The task is to find the share of Ge replaced by Si at which ZrCo6Ge6 (P6/mmm) has a density of 7.0 g/cm³, to within 0.1 g/cm³. The answer is sought through WC calculations in GPAW. Only the settings 0, 33.3, 66.7, 83.3 and 100 % may be used for the runs.

The initial run is made at 33.3 % and gives 8.1 g/cm³.

This is too high, and a single run cannot show which way to move, so a second run is made at 83.3 %. It gives 7.0 g/cm³.

That result lies within the tolerance, and the search is complete.